We look for the biaxial strain in the (110) plane that brings the strain normal to the plane of GaAlAs2 (P-4m2) to −1.791 % (tolerance 0.300 %), calculating with SevenNet-0+D3(BJ) in SevenNet. Only a fixed set of settings can be run here: -3, -1.5, +1.5 and +3 %.

The search begins at +3 %, with a result of −3.294 %.

The value so far is too low. Since a crystal that is stretched in a plane usually gets thinner across it, the next setting to try is +1.5 %. It gives −1.654 %.

This meets the target, and we stop.